Which of 12 crystals of space group R3 has a band gap of 3.469 eV, within 0.090 eV? The band gap is calculated with PBEsol in ABINIT 10.8.3, one candidate at a time. For each candidate, the mean nearest-neighbour distance is already available from previous calculations.

| candidate | mean nearest-neighbour distance (Å) |
|---|---|
| NaTiSnBiO6 | 2.053 |
| ZnCdSn2O6 | 2.063 |
| Mg2SiSnO6 | 1.880 |
| Al3GaO6 | 1.872 |
| Ru4Si3Ge | 2.398 |
| ZnCdSiGeO6 | 1.864 |
| Li2HfTeO6 | 1.959 |
| Mg2GeSnO6 | 1.955 |
| Li2HfMoO6 | 1.937 |
| Au6AsPS6 | 2.272 |
| Li2GeTeO6 | 1.936 |
| Li2TiMoO6 | 1.874 |

In earlier results for crystals of space group R3, the mean nearest-neighbour distance and the band gap mostly move in opposite directions: a larger mean nearest-neighbour distance comes with a smaller band gap. The search uses this. Starting with Mg2GeSnO6, the result is 2.552 eV. A value below the target calls for a smaller mean nearest-neighbour distance. The choice is Al3GaO6, whose mean nearest-neighbour distance is 1.872 Å, and its result is 4.848 eV. A straight line through the last two results puts the target at a mean nearest-neighbour distance of about 1.922 Å. Of the remaining candidates, Li2GeTeO6 is nearest, with 1.936 Å. It gives 3.072 eV. The result falls short of the target. The next candidate should have a smaller mean nearest-neighbour distance, and Mg2SiSnO6, at 1.880 Å, is chosen. It yields 3.501 eV. The search is complete. This crystal is the one that was looked for.